## Dependence of the electron affinity of NaAlSeS (R3m) on thickness of a film with (11-20) faces

This section determines the thickness of a film with (11-20) faces at which the electron affinity of NaAlSeS (R3m) reaches 3.210 eV, within 0.002 eV, using LDA calculations in GPAW 26.7.0. Runs can be carried out at 5.4, 9, 12.6 and 16.2 Å, and at no other setting.

The first run, at 16.2 Å, gives 3.294 eV. The value from the first run, made at the end of the available range, is too high. The search accordingly moves to the settings that remain on one side, beginning with 12.6 Å, which gives 3.216 eV. The direction was correct but the change too small. A run further on, at 9 Å, yields 3.211 eV. This meets the target: at 9 Å, the value is 3.211 eV. The search took three runs.